## Volume per atom among crystals that contain thallium

Search across 15 crystals that contain thallium. Target volume per atom: 27.288 Å³ ± 0.800 Å³. Each candidate is run with PBEsol in the unnamed code.

Known mean atomic mass for each candidate:

| candidate | structure | mean atomic mass (u) |
|---|---|---|
| KIn2TlC2 | P-6m2 | 83 |
| LaZnTl | P6_3/mmc | 136 |
| TlCu2BSe4 | I-4 | 82 |
| TlBr | rock salt | 142 |
| TlBi | R-3m | 207 |
| In2TlP3 | P3m1 | 88 |
| Cs3TlSn2Cl12 | P-4m2 | 70 |
| Y2TlCuS4 | Cmcm | 72 |
| Cr2Tl | I4/mmm | 103 |
| YbTlSeS | R3m | 122 |
| TlP | CsCl type | 118 |
| Ba2TlRuO6 | Fm-3m | 68 |
| Tl4Bi3Sb | I4/mmm | 196 |
| KTlPb2I6 | P4/mmm | 142 |
| ErTlSe2 | R-3m | 132 |

Earlier results for crystals that contain thallium show that a higher mean atomic mass mostly comes with a larger volume per atom. This guides the choice of candidate.

First candidate: KIn2TlC2. Volume per atom: 21.187 Å³.

Result too low. Next candidate TlP, mean atomic mass 118 u, higher than before. Result 21.350 Å³.

This lies below the target. A crystal with a higher mean atomic mass is tried next: TlBr, at 142 u. The result is 35.274 Å³.

The last two points, joined by a straight line, reach the target at mean atomic mass ≈ 128 u. Next ErTlSe2 (132 u): 27.345 Å³.

That matches the target of 27.288 Å³, so this crystal is the answer. Search closed after four runs.